### Candidates from crystals that contain tungsten with a required elastic constant C12

The question here is which of 11 crystals that contain tungsten has an elastic constant C12 of 52.6 GPa, within 7.0 GPa. The elastic constant C12 is calculated one candidate at a time with PET-OMAD-S in UPET 0.3.1.

Earlier calculations provide the volume per atom for every candidate, as summarised below.

| candidate | structure | volume per atom (Å³) |
|---|---|---|
| RuWGe2 | Heusler | 14.313 |
| SrWO4 | I4_1/a | 14.421 |
| WP | I4_1md | 14.285 |
| WSeO6 | P4/mmm | 12.915 |
| WTeS | F-43m | 21.801 |
| ZrTaW2N4 | R-3m | 10.485 |
| WMoO6 | P4/nmm | 13.950 |
| Al5W | P6_322 | 15.114 |
| WMoO6 | P6/mmm | 14.986 |
| TiRu6W | P4/mmm | 13.841 |
| Sc3Ga3WO12 | R3 | 10.779 |

Among crystals that contain tungsten, a larger volume per atom has mostly gone together with a lower elastic constant C12 in earlier results. The search uses this as a guide. We start with WMoO6 (P6/mmm), which gives 83.4 GPa. Since the value is too high, the next candidate is Al5W, with a larger volume per atom of 15.114 Å³. Its result is 67.3 GPa. This is too high, so a crystal with a larger volume per atom is next: WTeS, whose volume per atom is 21.801 Å³. It gives 54.7 GPa. This crystal is the one sought, and the search ends with three runs in total.